**Target lattice parameter a of TiH2 (fluorite) and the corresponding pressure**

The aim is to establish, by r2SCAN calculations in GPAW 26.7.0, the pressure at which the lattice parameter a of TiH2 (fluorite) equals 4.41 Å to within 0.01 Å. The settings that can be calculated are 0, 1.5, 3, 4.5 and 6 GPa. Values in between cannot be run.

A first calculation at 3 GPa yields 4.38 Å.

The value so far is too low. Since pressure usually shortens the lattice parameters, the next setting is 1.5 GPa, on the side this indicates. It gives 4.39 Å.

On a linear estimate the target lies at roughly -1.5 GPa, so the next run was at 0 GPa. It gives 4.41 Å.

The value falls within tolerance, which concludes the search after three runs.

The runs described above are listed below in the order in which they were carried out.

```
pressure (GPa)  a (Å)
3                4.38
1.5              4.39
0                4.41
```